The task is to find the strain along [0001] under uniaxial stress at which Lu (hcp) has a mean nearest-neighbour distance of 3.35 Å, to within 0.01 Å. Calculations with r2SCAN, run in the unnamed code, are used for this. The setting can take only the values -2, -1, 0, +1 and +2 %, and each run uses one of these.

We begin at −1 %, which yields 3.37 Å. The value so far is too high. Since stretching a crystal usually moves its atoms apart, the next setting is −2 %, which gives 3.35 Å. This is within the tolerance, so the search ends.